We calculate the electron affinity of 11 films that contain silver one after another, with r2SCAN in the unnamed code, until one lands within 0.07 eV of 3.47 eV. The crystal structures come from an earlier relaxation with PBEsol. The table lists the band gap of every candidate, taken from earlier calculations.

<table>
<tr><th>candidate</th><th>crystal structure</th><th>film</th><th>band gap (eV)</th></tr>
<tr><td>CsAg3S2(100)</td><td>C2/m</td><td>7.3 Å</td><td>1.3</td></tr>
<tr><td>LiTa2AgTe6(010)</td><td>C2/m</td><td>7.3 Å</td><td>0.2</td></tr>
<tr><td>In2AgAuO4(11-20)</td><td>P-6m2</td><td>6.6 Å</td><td>0.2</td></tr>
<tr><td>Ag2O(111)</td><td>Pn-3m</td><td>13.6 Å</td><td>0.5</td></tr>
<tr><td>AlGaAg2As2I2(100)</td><td>C2</td><td>6.1 Å</td><td>1.4</td></tr>
<tr><td>Ag2Te(010)</td><td>P2_1/c</td><td>4.4 Å</td><td>0.5</td></tr>
<tr><td>AlAgS2(11-20)</td><td>P3m1</td><td>5.2 Å</td><td>1.3</td></tr>
<tr><td>InAgSe2(100)</td><td>P4/nmm</td><td>7.9 Å</td><td>0.2</td></tr>
<tr><td>Na2Ag3Cl5(010)</td><td>C2/m</td><td>7.9 Å</td><td>2.5</td></tr>
<tr><td>In2Ag3BiO6(010)</td><td>C2/m</td><td>10.2 Å</td><td>1.8</td></tr>
<tr><td>In2CuAgS4(100)</td><td>I-4</td><td>8.4 Å</td><td>1.0</td></tr>
</table>

The choice follows a trend seen in earlier results for films that contain silver. Those with a larger band gap mostly have a smaller electron affinity.

1. The search begins with LiTa2AgTe6(010), whose electron affinity is 4.87 eV.
2. That is too high, so the next candidate has a larger band gap: In2Ag3BiO6(010), at 1.8 eV. It gives 3.34 eV.
3. The value is too low. Next comes AlGaAg2As2I2(100), with a smaller band gap of 1.4 eV, and it gives 3.52 eV.

This is the crystal sought. The search takes three runs in all.